Among 15 crystals that contain oxygen, which one has a minimum direct gap of 2.134 eV, to within 0.200 eV? Candidates are calculated one after the other with HSE06@PBE in GPAW. The crystal structures used in these calculations had previously been relaxed with PBEsol. The following table lists the candidates and their known mean atomic mass.

```
candidate   structure  mean atomic mass (u)
SrSn2O3        P2_1/m                    62
WO3            P4/nmm                    58
ZrHfSiGeO8      I-4m2                    42
Sr2YTaO6         I4/m                    54
ZrO2         P4_2/nmc                    41
PbAsO3          Fm-3m                    66
Ga2O3            Pbcn                    37
LaNbSn2O6       Fm-3m                    57
YNbO4            P2/c                    41
NbInO4           P2/c                    45
HfMoO5             C2                    51
SiGeSn2O8       P-4m2                    39
HfGe2SnO8         I-4                    48
Mg2ZrHfO6      P4/mmm                    41
CsNaH2O2           Pm                    32
```

Previous calculations on crystals that contain oxygen show a tendency for the minimum direct gap to be smaller when the mean atomic mass is higher. This tendency informs the choice of the next candidate.

For SiGeSn2O8, the first crystal considered, the calculation gives 4.415 eV. As the result is too high, a candidate with a higher mean atomic mass is taken next. For Sr2YTaO6 (54 u), the calculation gives 5.818 eV. Against the expected trend, Sr2YTaO6 lies further from the target than before. The mean atomic mass evidently does not determine the result alone, and the search proceeds. Since the result exceeds the target, the next candidate should have a higher mean atomic mass. PbAsO3, at 66 u, is selected and yields 2.064 eV. This crystal is therefore the one sought, and the search ends after three runs.